Calculations with PBE in VASP were used to determine the biaxial strain in the (001) plane at which SiGeO4 (Cmmm) attains a volume per atom of 8.96 Å³, within 0.02 Å³. Only the settings -1.5, -0.75, 0, +0.75 and +1.5 % are accessible in the present set of runs.

At -1.5 %, the initial calculation yields 8.68 Å³. At this stage the result was too low. It is known that stretching a crystal usually gives it more volume, so 0 % was chosen next, giving 8.87 Å³. Linear estimation from the last two results places the target near +0.71 %, so we ran +0.75 %, which yields 8.96 Å³. The result agrees with the target of 8.96 Å³ within the tolerance, so the search stopped here.